# Progress report: searching crystals that contain niobium for a chosen formation energy

We are looking for a crystal among 12 crystals that contain niobium whose formation energy is -0.4114 eV/atom, to within 0.0600 eV/atom. Each candidate is calculated with PET-MAD-S 1.6 in UPET, one after the other.

To guide the choice, the table gives the mean atomic mass of every candidate, which we already have.

```
candidate   structure  mean atomic mass (u)
NbCu         I4_1/amd                  78.2
NbBi           I4_1md                 150.9
Nb3Ga3N8           Pm                  42.9
Nb3Mo           Fm-3m                  93.7
ZrTiNb2Si4       Pmmm                  54.7
ZrTaNb2N4         R3m                  64.3
NbRu2          I4/mmm                  98.3
Ti2NbVSi4        Pmmm                  44.0
Nb2VSn           Ama2                  88.9
Ti2NbN3          Immm                  38.4
NbMoSiC           R3m                  57.2
Nb2V3C5        I4/mmm                  39.9
```

Among crystals that contain niobium, a higher mean atomic mass has mostly gone together with a higher formation energy in earlier results. That trend helps decide which candidate to try next. A first run for Ti2NbN3 yields -1.7179 eV/atom. That is too low, so the next candidate should have a higher mean atomic mass. We chose Nb3Mo, whose mean atomic mass is 93.7 u, and it gives -0.0331 eV/atom. A straight line through the last two results puts the target at a mean atomic mass of about 81.3 u. Of the remaining candidates, NbCu (78.2 u) comes nearest, and it gives 0.2536 eV/atom. The result for NbCu moved away from the target, against the rule of thumb, so the mean atomic mass is not all that counts. Since the value is too high, we picked Nb2V3C5, which has a lower mean atomic mass of 39.9 u. The result is -0.5739 eV/atom. From a linear estimate through the last two points, the target corresponds to a mean atomic mass near 47.4 u. The closest candidate left is Ti2NbVSi4, at 44.0 u, which yields -0.4058 eV/atom. That matches the target of -0.4114 eV/atom within the tolerance, and the search ends after five runs.